At which biaxial strain in the (010) plane does the band gap of Li3PO4 (Pnma) come to 7.69 eV, within 0.01 eV? Runs with HSE06 in VASP were made to find out. These calculations used structures relaxed previously with r2SCAN. Runs were possible only at the following settings: 0, +1, +2 and +3 %.

A first run at 0 % gave 7.89 eV.

After the first run at an extreme setting gave a value that was too high, the search was limited to settings on one side. The result for +2 % was 7.69 eV.

The value lay within the tolerance, which ended the search.